# Finding a crystal with a wanted effective hole mass among crystals of space group Amm2

This search covers 16 crystals of space group Amm2. The aim is an effective hole mass of 1.59 mₑ, with a tolerance of 0.10 mₑ, and the effective hole mass is computed with PBE in VASP for one candidate at a time.

Earlier calculations already give the minimum direct gap for every candidate. These values are collected here.

\begin{tabular}{lr}
\hline
candidate & minimum direct gap (eV) \\
\hline
NaLaZr2O6 & 3.78 \\
Ga4Tl4TeSe6S & 0.60 \\
ZrSiPb2O6 & 2.39 \\
BaZr2SnO6 & 3.46 \\
MgZr4ZnO10 & 4.39 \\
Sr2HfTiO6 & 3.16 \\
KLuTi2O6 & 2.91 \\
ZrGeO3 & 3.04 \\
Be3HgO4 & 1.22 \\
ScNbPb2O6 & 2.86 \\
CsLuTi2O6 & 3.30 \\
Ga3InN4 & 0.65 \\
Ba2VSbO6 & 2.93 \\
Na4SeS & 1.36 \\
Na2LiS3 & 1.65 \\
Al4SbAs3 & 0.71 \\
\hline
\end{tabular}

For crystals of space group Amm2, previous results suggest that the minimum direct gap and the effective hole mass tend to rise together: a larger minimum direct gap mostly means a larger effective hole mass. The search makes use of this.

The first candidate is Ba2VSbO6, and its effective hole mass comes out as 1.75 mₑ. The target lies lower, so we went to a crystal with a smaller minimum direct gap: ScNbPb2O6, at 2.86 eV, which gives 0.64 mₑ. That is too low, so the next candidate should have a larger minimum direct gap. We chose KLuTi2O6, whose minimum direct gap is 2.91 eV, and it gives 1.54 mₑ. The result lies close enough to 1.59 mₑ, which makes this crystal the one we wanted. The search ended after three runs.